## Crystals that contain titanium: selection by maximum zone-centre phonon frequency without LO shift

Which of 12 crystals that contain titanium has a maximum zone-centre phonon frequency without LO shift of 315 cm⁻¹, within 30 cm⁻¹? The maximum zone-centre phonon frequency without LO shift is calculated for one candidate at a time with PBEsol in VASP. Earlier calculations give the mean nearest-neighbour distance of every candidate, as set out in the following table.

```
candidate           mean nearest-neighbour distance (Å)
TiO2 (P2_1/c)                                     1.914
TiBN2Cl (I-4m2)                                   1.745
Ti2TaWN2 (P4mm)                                   2.143
TiBr2 (fluorite)                                  2.822
HfTi2C3 (Immm)                                    2.174
TiTaAl2 (P4/mmm)                                  2.801
Ti2GeSnO8 (Cmm2)                                  1.932
MgTiS3 (R-3)                                      2.403
TiVCN (P4/mmm)                                    2.068
Mg2TiSiO6 (Cm)                                    1.778
TiSeS (I2_12_12_1)                                2.303
LaTiAlGeO6 (F-43m)                                2.040
```

The choice is guided by earlier results for crystals that contain titanium, in which a larger mean nearest-neighbour distance is mostly accompanied by a lower maximum zone-centre phonon frequency without LO shift. For HfTi2C3, the first candidate, the maximum zone-centre phonon frequency without LO shift comes out at 683 cm⁻¹. The value lies above the target, so MgTiS3, whose mean nearest-neighbour distance of 2.403 Å is larger, is calculated next, giving 355 cm⁻¹. The result exceeds the target. The next candidate is therefore TiTaAl2, whose mean nearest-neighbour distance is larger at 2.801 Å, and it yields 312 cm⁻¹. As the value meets the target of 315 cm⁻¹ within the tolerance, the search ends with this crystal.